# Which of the crystals of space group C2/m has the wanted formation energy

Our target is a formation energy of -2.004 eV/atom, with a tolerance of 0.090 eV/atom, somewhere among 13 crystals of space group C2/m. We calculate the candidates one by one with MACE-MPA-0 in MACE. The following table gives the known mean atomic mass of each candidate.

\begin{tabular}{lr}
\hline
candidate & mean atomic mass (u) \\
\hline
Cd2SeS & 84.0 \\
Nb4VCr2N7 & 44.6 \\
TaWSi2Ge2 & 94.4 \\
In2Si2O7 & 36.2 \\
Al4Co3 & 40.7 \\
Ga4SiO8 & 33.5 \\
TaMo7 & 106.6 \\
ZnSnO3 & 46.4 \\
Sc2InCu3O6 & 40.9 \\
LaMg2NbO6 & 37.6 \\
Co3Cu & 60.1 \\
CdSiO3 & 37.7 \\
TiNbRe2 & 128.3 \\
\hline
\end{tabular}

The search is guided by a trend seen in earlier results for crystals of space group C2/m. Those with a higher mean atomic mass mostly also have a higher formation energy.

We start with In2Si2O7, which gives -2.411 eV/atom.

The result is below the target. We move to a crystal with a higher mean atomic mass, ZnSnO3 at 46.4 u, and obtain -1.700 eV/atom.

A linear estimate based on the last two results points to a mean atomic mass of about 42.0 u. The nearest candidate still available is Sc2InCu3O6, with 40.9 u. It gives -2.073 eV/atom.

Its result is within the tolerance, so the search stops here with this crystal as the answer.